Workflow record: shear modulus of La2AuPt3Si4 (Amm2) controlled by share of Si replaced by Sn

At which share of Si replaced by Sn would the shear modulus of La2AuPt3Si4 (Amm2) come to 16 GPa, within 1 GPa? This was determined by PET-OMat-S calculations in UPET. The workflow allowed runs at 0, 25, 75 and 100 % and at no other settings.

The first run, at 25 %, gave 31 GPa.

The value was above the target. Since one run gave no direction, a second run followed at 75 %, giving 20 GPa.

From the last two runs, a linear estimate placed the target near 93 %. The nearest available setting, 100 %, gave 16 GPa.

The result lay close enough to the target of 16 GPa, so the search stopped here.

For reference, the runs described above are listed below in the order in which they were made.

| share replaced (%) | shear modulus (GPa) |
|---|---|
| 25 | 31 |
| 75 | 20 |
| 100 | 16 |